To locate the share of As replaced by Sb giving a formation energy of −2.14 eV/atom (within 0.01 eV/atom) for TaAsO4 (Pnna), a series of PBE calculations was run in the unnamed code. The grid of settings comprised 0, 25, 50, 75 and 100 % only.

The search began at 50 %, where the value was −2.17 eV/atom. A second run was needed to determine the direction, because the value was too low. At 100 % it gave −2.22 eV/atom.

From the last two points, a linear estimate put the target at roughly 20 %. The closest setting, 25 %, was used next and gave −2.14 eV/atom. This was within the tolerance, and the search ended.

For reference, the runs were collected in the table below, arranged in the sequence in which they were made.

```
share replaced (%)	formation energy (eV/atom)
50	-2.17
100	-2.22
25	-2.14
```